Search over biaxial strain in the (001) plane for a chosen net spin moment per atom of FeNi (P4/mmm)

Using LDA in GPAW, I searched for the biaxial strain in the (001) plane at which FeNi (P4/mmm) has a net spin moment per atom of 1.554 μB, to within 0.006 μB. I used structures relaxed with PBEsol as input for these calculations. The available runs cover -2, -1, 0, +1 and +2 % and nothing in between.

My first calculation is at 0 %. It gives 1.541 μB.

Since the result is too low and one point gives no direction, I add a run at +1 %. It gives 1.571 μB.

Neither 0 % nor +1 % gives a result within the tolerance, although these neighbouring settings bracket the target of 1.554 μB. 0 % is the closer of the two, with 1.541 μB. If the value changes linearly between them, the target lies at about +0.4 %.